Matching a target minimum direct gap within a set of crystals that contain magnesium

Among 8 crystals that contain magnesium, one with a minimum direct gap of 1.028 eV ± 0.080 eV is sought. Each candidate is calculated in turn, using PBEsol in Quantum ESPRESSO. Candidates and their known mean atomic mass:

| candidate | mean atomic mass (u) |
|---|---|
| Mg2GeO4 (I-42d) | 26.46 |
| Mg5Zn2Se7 (Immm) | 57.51 |
| MgZn2In2O6 (R3m) | 43.70 |
| MgZnCd3Te5 (R3m) | 106.49 |
| Mg7Se6S (Imm2) | 48.29 |
| Mg3ZnSi4P8 (P1) | 31.15 |
| MgGeN2 (R-3m) | 31.24 |
| Mg2SeS (P-4m2) | 39.91 |

The choice relies on earlier results for crystals that contain magnesium: where the mean atomic mass is higher, the minimum direct gap is mostly smaller.

The search begins with Mg2GeO4, which gives 3.316 eV. Too high. Next is Mg5Zn2Se7, with the higher mean atomic mass of 57.51 u, giving 0.618 eV. From a straight line through the last two points, the target corresponds to a mean atomic mass of about 52.79 u. Mg7Se6S, at 48.29 u, comes nearest among those left and yields 2.526 eV. Outcome: no match. Expected mean atomic mass: 48.29 u to 57.51 u, based on results to date and the rule guiding the search. Untried candidates in this interval: none. Closest: Mg5Zn2Se7, at 0.618 eV. Total: three runs.